We ask at which pressure the basal-plane Drude plasma energy of MoP (WC type) reaches 5.35 eV, within 0.01 eV, and answer this with calculations using PBEsol in VASP 6.6.1. We restrict the runs to 0, 2, 4 and 6 GPa, and no intermediate settings are computed.

A first run at 0 GPa returns 5.26 eV. The initial run, at the extreme setting, undershoots. Since nothing lies further out, the search continues inward with 2 GPa, which returns 5.30 eV. From the last two runs, a linear estimate gives about 4.5 GPa. The nearest setting we can use is 4 GPa, which yields 5.34 eV. The value now falls within the tolerance, which ends the search after three runs.